Which of 9 crystals that contain tellurium has a band gap of 2.67 eV, within 0.08 eV? We calculate the band gap one candidate at a time with G0W0@PBE in VASP. Before these calculations, the structures had been relaxed with PBEsol.

The mean atomic mass is already known for every candidate and is listed in the table below.

\begin{tabular}{lr}
\hline
candidate & mean atomic mass (u) \\
\hline
Mg4Te2SeS (P-42m) & 57.9 \\
LiInTe2 (I-42d) & 94.2 \\
CdTe (P6\_222) & 120.0 \\
MgPbTeSe (R3m) & 109.5 \\
Zn4TeSe3 (P3m1) & 78.3 \\
Cd2TeSe (R3m) & 107.8 \\
MgScTe2I (I-4m2) & 90.3 \\
Li2AlGaTe4 (I-4) & 77.6 \\
MgTe (zinc blende) & 76.0 \\
\hline
\end{tabular}

Earlier results for crystals that contain tellurium show that those with a higher mean atomic mass mostly have a smaller band gap, and this guided the choice of candidates.

Starting with LiInTe2, the calculated band gap is 2.39 eV. To raise the result, we choose a crystal with a lower mean atomic mass, MgScTe2I at 90.3 u, which gives 1.98 eV. Against the rule of thumb, the step to MgScTe2I moved the result away from the target. The mean atomic mass is therefore not all that matters, and we carry on. Since the result lies below the target, we turn to a crystal with a lower mean atomic mass, namely Li2AlGaTe4 (77.6 u), which yields 2.68 eV. Since this result lies within the tolerance, the crystal is the one sought, and no further candidates were needed.